### Using biaxial strain in the (0001) plane to adjust the band gap of WMoSe2S2 (P3m1)

The question is this. At which biaxial strain in the (0001) plane does the band gap of WMoSe2S2 (P3m1) reach 0.97 eV, within 0.02 eV? We answer it with calculations using GFN1-xTB in tblite. The choice is restricted. Runs are possible at -1, -0.5, 0, +0.5 and +1 %, and not at values in between.

Our first run is at 0 %. It yields 1.07 eV. The result is too high, but one point alone does not show the direction. A second run at +0.5 % gives 0.98 eV. This meets the target of 0.97 eV within the tolerance. The search took two runs.